The biaxial strain in the (10-10) plane giving a mean nearest-neighbour distance of 1.5963 Å ± 0.0004 Å for SiO2 (P3_221) is sought. Runs are made with rigid-ion Morse in LAMMPS. Runs are possible only at the following settings: -1.2, 0, +1.2 and +2.4 %.

Starting at 0 %, a value of 1.5931 Å is found.

The value so far is too low. Since stretching a crystal usually moves its atoms apart, the next setting was taken on the side this indicates: +1.2 %, which gave 1.5961 Å. This meets the target of 1.5963 Å within the tolerance. No further runs were made.